This run series determines the biaxial strain in the (110) plane at which the strain normal to the plane of InSb (zinc blende) reaches 0.637 %, within 0.100 %. Each run is a PET-MAD-S 1.6 calculation in UPET. Runs are possible only at the following settings: -1.6, -0.8, +0.8 and +1.6 %.

Run one uses +1.6 %. It yields -1.090 %. The value so far is too low. Since a crystal that is stretched in a plane usually gets thinner across it, the next setting is taken from the side this points to. That setting is -0.8 %. It gives 0.570 %. The result is close enough to the target. The search finishes after two runs.